### Mean nearest-neighbour distance of CuAuO2 (R-3m) as a function of pressure

This search looks for the pressure at which the mean nearest-neighbour distance of CuAuO2 (R-3m) comes to 2.001 Å, to within 0.001 Å. PBE calculations, run in VASP. We can compute at 0, 2, 4, 6 and 8 GPa, and at no setting in between.

The starting run, at 6 GPa, yields 2.008 Å. Current result: too high. Because pressure usually brings the atoms closer together, 8 GPa is the setting to try next. The run gives 2.002 Å. This result is close enough to 2.001 Å, and the search ends.